In this example we search 12 crystals that contain indium for one with a transverse speed of sound of 3.0 km/s, within 0.1 km/s. Each candidate's transverse speed of sound is calculated in turn with SevenNet-l3i5 in SevenNet. The following table gives the mean atomic mass of each candidate. These values are already known.

| candidate | structure | mean atomic mass (u) |
|---|---|---|
| GaInAsN | P3m1 | 68.37 |
| GaInSb2 | C222 | 107.02 |
| InCoAu2Bi | P3m1 | 155.33 |
| Mn2AlInCd2Cu2 | P4mm | 75.45 |
| In2SbP | P-4m2 | 95.59 |
| AlInSbN | R3m | 69.39 |
| AlIn2P2N | Imm2 | 55.43 |
| Mg2GaIn3O8 | R-3m | 42.20 |
| Ti6InSn | Pm-3 | 65.09 |
| Sc4Al3GaIn2N10 | Cm | 35.01 |
| LuGa2InO6 | P-3m1 | 52.52 |
| In3AgAs2Se2 | P-4m2 | 95.01 |

A helpful pattern from earlier results on crystals that contain indium is that a higher mean atomic mass usually comes with a lower transverse speed of sound. We follow it when choosing.

We start with GaInAsN, whose transverse speed of sound comes out as 2.1 km/s.

Since the value is too low, we look for a lower mean atomic mass. Sc4Al3GaIn2N10 has 35.01 u, and its result is 4.0 km/s.

A straight line through the last two results puts the target at a mean atomic mass of about 52.57 u. Of the crystals left, LuGa2InO6 comes nearest, with 52.52 u, and it gives 3.2 km/s.

The last two results define a straight line that reaches the target at a mean atomic mass of about 56.90 u. AlIn2P2N, with 55.43 u, is the closest of the remaining crystals, and it gives 2.5 km/s.

Here the search finishes, and it has not turned up the crystal we wanted. Based on our results and on the rule used to choose candidates, a mean atomic mass between 52.52 u and 55.43 u would be expected, but none of the candidates still untried has one. Of everything we computed, LuGa2InO6's value of 3.2 km/s was the closest.